# Finding the share of Sb replaced by P that gives AlSb (zinc blende) the wanted density

The aim here is to find the share of Sb replaced by P at which AlSb (zinc blende) has a density of 3.71 g/cm³, within 0.09 g/cm³. The calculations use PBE in CP2K. The available runs cover 0, 25, 50, 75 and 100 %, and nothing in between or beyond.

At 100 %, the first result is 2.30 g/cm³. At the end of the range, the first run gave a value that is too low. That leaves settings on one side only. Next is 50 %, which gives 3.39 g/cm³. Drawing a straight line through the last two results puts the target near 35 %. The nearest setting we can use is 25 %, with a result of 3.77 g/cm³. That counts as a match for the target, and the search ends here after three runs.